Search over thickness of a film with (110) faces for AlN (zinc blende). Goal: mean nearest-neighbour distance 1.8580 Å ± 0.0010 Å. Each run uses SevenNet-l3i5 in SevenNet. Runs are available only at 4.7, 6.2, 7.8 and 9.3 Å.

The search begins at 4.7 Å, with a result of 1.8338 Å. The first run used the setting at one end of the range, and its value came out too low. That leaves only the settings on one side, so 6.2 Å is tried next. It gives 1.8355 Å. Right direction, too short a step. The next run, at 7.8 Å, gives 1.8533 Å. Not far enough yet. Continuing in the same direction to 9.3 Å: 1.8577 Å. This is within tolerance. The search ends.